I want to find which of 8 crystals of space group R3m has an elastic constant C12 of 41.96 GPa, within 0.80 GPa. I calculate the elastic constant C12 for one candidate at a time with LDA in CP2K. Listing the volume per atom of each candidate, taken from calculations done before:

```
candidate   volume per atom (Å³)
Bi2Te2Se                  30.973
ZnSnSe2                   25.609
GaTlGe2Te2                28.602
LaYGeI2                   32.902
SbAsSe3                   23.569
CdPbTeSe                  26.763
ZnCdTe2                   30.365
CrAgTeSe                  21.993
```

Earlier results for crystals of space group R3m show that those with a larger volume per atom mostly have a lower elastic constant C12. I use this to choose the next candidate. The first candidate is ZnCdTe2, and its elastic constant C12 comes out as 34.78 GPa. That is too low, so next is a crystal with a smaller volume per atom: CdPbTeSe, at 26.763 Å³. It gives 42.10 GPa. Good enough: this crystal meets the target, and it took two runs.